For GeTe (R3m), the task is to tune the pressure until the mean nearest-neighbour distance is 2.7975 Å, within 0.0006 Å. Each setting is calculated with r2SCAN in GPAW. We can run the calculation at 0, 0.5, 1 and 2 GPa, but not at settings between these values.

The first run, at 0 GPa, gives 2.8098 Å. Our current value was too high. Physics helps here: pressure usually brings the atoms closer together. That fixes the side of the next setting, 0.5 GPa, and the run there gave 2.8069 Å.

A linear estimate from the two most recent runs gives about 2.12 GPa. The nearest available setting is 2 GPa, which yields 2.7977 Å. The value is within the tolerance, and we stopped the search at this point, after three runs in total.